## Candidates among crystals that contain aluminium for a set band gap

We want a crystal among 9 crystals that contain aluminium whose band gap is 3.9 eV to within 0.2 eV. Each candidate is calculated separately with HSE06 in the unnamed plane-wave code.

The following table gives the mean atomic mass, already known, for each candidate.

```
candidate         mean atomic mass (u)
AlN (rock salt)                     20
AlN (wurtzite)                      20
GaAlP2 (P-4m2)                      40
Al2SbP (Pmc2_1)                     52
LaAlO3 (R-3c)                       43
GaAlN2 (P3m1)                       31
TiAl3 (I4/mmm)                      32
CdAl2O4 (spinel)                    33
MgAl2O4 (spinel)                    20
```

In earlier results on crystals that contain aluminium, the band gap was mostly smaller for those with a higher mean atomic mass. This trend guides the choice.

1. The first calculation, for AlN (wurtzite), gives a band gap of 5.6 eV.
2. The last result is above the target, so TiAl3 follows, whose mean atomic mass of 32 u is higher. It yields 0.0 eV.
3. The last result is below the target, so GaAlN2 (P3m1) follows, whose mean atomic mass of 31 u is lower. It yields 4.2 eV.

The search ends without a match. Based on the results so far and the rule guiding the search, the wanted crystal should have a mean atomic mass between 31 u and 32 u, but none of the untried candidates falls in that range. The closest result was that of GaAlN2 (P3m1), at 4.2 eV.